### Picking a crystal with a set Young's modulus from crystals that contain oxygen

Among 13 crystals that contain oxygen, we look for one with a Young's modulus of 325.67 GPa, within 10.00 GPa, calculating each candidate separately with MACE-MPA-0 in MACE 0.3.16.

The volume per atom of each candidate is known from earlier calculations and is listed below.

| candidate | structure | volume per atom (Å³) |
|---|---|---|
| ZrNiO3 | R-3 | 11.8 |
| ZrSi2GeO8 | P2/m | 9.6 |
| TiNi4SiO8 | F-43m | 10.1 |
| SrO | P6_3/mmc | 21.1 |
| GeO2 | rutile | 9.7 |
| ZrGeO4 | R-3m | 10.4 |
| ScIn3O6 | R-3 | 12.9 |
| NaCu3SO | R3m | 18.8 |
| AlGa3Cu4O8 | P-3m1 | 11.2 |
| Sc2TeSeO | P1 | 20.1 |
| ScHfTaO6 | P4_2nm | 12.4 |
| Sr3Al2O6 | I4/mmm | 13.2 |
| Ba2ZrTiO6 | Fm-3m | 14.2 |

Within crystals that contain oxygen, those with a larger volume per atom have mostly shown a lower Young's modulus in earlier results, and this guides the search.

For NaCu3SO, the first candidate, the calculated Young's modulus is 14.17 GPa.

Since the value is too low, we turn to ZrSi2GeO8, with a smaller volume per atom of 9.6 Å³. The result is 350.08 GPa.

A linear estimate based on the last two results points to a volume per atom of about 10.3 Å³, and ZrGeO4, the nearest remaining candidate at 10.4 Å³, yields 192.13 GPa.

A linear estimate from the last two results places the target near a volume per atom of 9.7 Å³. The closest remaining candidate is GeO2 (9.7 Å³), which yields 320.86 GPa.

This crystal is the one that was looked for, and the search ends here.